For PtS (P4_2/mmc), the biaxial strain in the (100) plane is varied until the in-plane stress comes within 0.700 GPa of 6.663 GPa, with each setting calculated in MACE at the MACE-MPA-0 level. Runs are restricted to the settings -3, -1.5, +1.5 and +3 %.

At −3 %, a value of −8.128 GPa is obtained in the first run. The next setting is +1.5 %, since the value so far is too low and more stretching needs more tensile stress. The run with +1.5 % returns 3.443 GPa. The last two runs are joined by a straight line, which meets the target at roughly +2.8 %. A run at +3 %, the nearest available setting, yields 6.529 GPa. With this result inside the tolerance, the search is complete after three runs.